## Finding the biaxial strain in its plane that gives CdI2 (single layer) a chosen film height

At which biaxial strain in its plane does the film height of CdI2 (single layer) come to 3.342 Å? The tolerance is 0.007 Å. To answer this, I ran PET-MAD-S 1.6 calculations in UPET 0.3.1. Results can be computed for 0, +1, +2 and +3 %, but not for any other setting.

The first run, at +1 %, gives 3.395 Å. This value is too high. One run does not show which way to go. So a second run is made at +3 %. It gives 3.324 Å. The target lies between the results at +1 % and +3 %. So the next run is at +2 %, between them. It gives 3.359 Å. The settings +2 % and +3 % are neighbours. The target of 3.342 Å lies between their results. Neither result is within the tolerance. The closest one is +2 %, with 3.359 Å. A straight line between the two results reaches the target at about +2.5 %.

The next table summarizes the runs. Each row is one run, in the order it was made.

| strain (%) | height (Å) |
|---|---|
| 1 | 3.395 |
| 3 | 3.324 |
| 2 | 3.359 |